### NaLiTaNbO6 (R3): choice of strain along [0001] under uniaxial stress for a target density

Question: which strain along [0001] under uniaxial stress brings the density of NaLiTaNbO6 (R3) to 5.133 g/cm³, within 0.009 g/cm³? Method: PBE in VASP 6.6.1. The settings that can be computed are 0, +1.2, +2.4 and +3.6 %.

At +2.4 %, the first result is 5.190 g/cm³. A value that is too high calls for a change of setting. It is known that stretching a crystal usually lowers its density. This points to +3.6 %. With +3.6 %, the value is 5.133 g/cm³. This lies close enough to the target of 5.133 g/cm³. The search stops after two runs.